Selecting among films with (11-20) faces a crystal with a chosen electron affinity

Our question is which of 9 films with (11-20) faces has an electron affinity equal to 3.620 eV, within a tolerance of 0.100 eV. We answer it by calculating one candidate at a time, with PBE in VASP. For each candidate, the band gap is known from earlier calculations and is shown below.

```
candidate	crystal structure	film	band gap (eV)
RbLaO2(11-20)	R-3m	3.8 Å	2.16
LuAlO3(11-20)	R3c	7.9 Å	3.60
Mg3Se2S(11-20)	P3m1	6.2 Å	2.67
GaInAsN(11-20)	R3m	5.7 Å	0.28
MgO(11-20)	P6_3/mmc	3.5 Å	3.02
Y2ScAlN4(11-20)	R3m	8.2 Å	0.66
Y2O3(11-20)	P-3m1	11.0 Å	2.76
MgSnN2(11-20)	P-6m2	3.7 Å	0.32
MgAlInO4(11-20)	R3m	8.3 Å	1.77
```

It helps to know a trend seen in earlier results for films with (11-20) faces: a larger band gap usually comes with a smaller electron affinity. We rely on this trend when picking candidates.

To begin with, we calculate GaInAsN(11-20) and find an electron affinity of 4.700 eV. We are above the target, so we look for a larger band gap. The choice falls on Y2ScAlN4(11-20), with 0.66 eV, which gives 2.403 eV. Assuming a straight line through the two most recent points, the target should correspond to a band gap of about 0.46 eV. We therefore calculate MgSnN2(11-20), whose band gap of 0.32 eV is closest, and obtain 4.454 eV. In summary, the search closes without a result. The results so far and the guiding rule point to a band gap between 0.32 eV and 0.66 eV, but no untried candidate lies in that range. Across three runs, the closest value was 4.454 eV, obtained for MgSnN2(11-20).